Target: product of resistivity and mean free path equal to 13.93 ×10⁻¹⁶ Ω m² within 0.30 ×10⁻¹⁶ Ω m², among 12 crystals of space group P3m1 that contain silver. Method r2SCAN, code unnamed, one candidate per run. The volume per atom of each candidate is known from earlier calculations:

| candidate | volume per atom (Å³) |
|---|---|
| CuAgRhIr | 14.3 |
| Al3CuAg | 16.1 |
| AlCuAgIr | 14.4 |
| AgRhRu2 | 14.5 |
| CuAgIrRu | 14.2 |
| InAgAuPd | 20.6 |
| GaCuAg | 15.0 |
| TiAgIrRu | 15.2 |
| AgAuPdSn2 | 20.6 |
| TiIn2Ag | 20.8 |
| Cu3AgPt2 | 13.9 |
| AgRh | 15.4 |

In crystals of space group P3m1 that contain silver, the volume per atom and product of resistivity and mean free path have mostly moved together in earlier results: a larger volume per atom, a larger product of resistivity and mean free path. That is used to pick the next candidate.

Starting with TiIn2Ag, the product of resistivity and mean free path comes out as 22.24 ×10⁻¹⁶ Ω m². Above target, so the next candidate has a smaller volume per atom: Al3CuAg at 16.1 Å³. It gives 14.13 ×10⁻¹⁶ Ω m². That is close enough to 13.93 ×10⁻¹⁶ Ω m² to be within the tolerance, so this crystal is the one sought.